Setting the strain along [001] under uniaxial stress to match a wanted volume per atom for ZnS (zinc blende)

We want to find the strain along [001] under uniaxial stress at which ZnS (zinc blende) has a volume per atom of 20.29 Å³, give or take 0.02 Å³. The runs use PET-OMat-S in UPET 0.3.1. The set of settings that can be run is fixed to -3, -1.5, 0, +1.5 and +3 %.

At 0 %, the first calculation comes out at 20.20 Å³. We know that stretching a crystal usually gives it more volume. With the current value too low, the workflow steps to +3 % and obtains 20.38 Å³.

A linear estimate from the last two runs suggests +1.5 %. The nearest setting on offer is +1.5 %, and it gives 20.29 Å³. This meets the target within the tolerance. The search took three runs in total.